One candidate at a time, PET-MAD-S 1.6 calculations in UPET 0.3.1 give the elastic constant C11 of 9 crystals of space group P-4m2 that contain selenium until one reaches 88 GPa, within 2 GPa.

The formation energy of every candidate is known from earlier calculations and listed below.

| candidate | formation energy (eV/atom) |
|---|---|
| Ba2CdSe2F2 | −2.73 |
| ZnCdSe2 | −0.81 |
| Ca2CdSe2F2 | −2.67 |
| ZrSnSe4 | −0.74 |
| MgCu2Se2 | −0.59 |
| Hg4Te3Se | −0.22 |
| Sr2CdSe2F2 | −2.73 |
| CdPbSe2 | −0.56 |
| Cd4TeSeS2 | −0.73 |

For crystals of space group P-4m2 that contain selenium, a higher formation energy has mostly come with a lower elastic constant C11 in earlier results, and the choice uses this.

CdPbSe2 comes first, with an elastic constant C11 of 47 GPa. The last result is below the target, so the search moves to a lower formation energy. Ca2CdSe2F2, with −2.67 eV/atom, gives 117 GPa. The last result is above the target, so the search moves to a higher formation energy. ZnCdSe2, with −0.81 eV/atom, gives 87 GPa. Done in three runs: this crystal is the one that was looked for.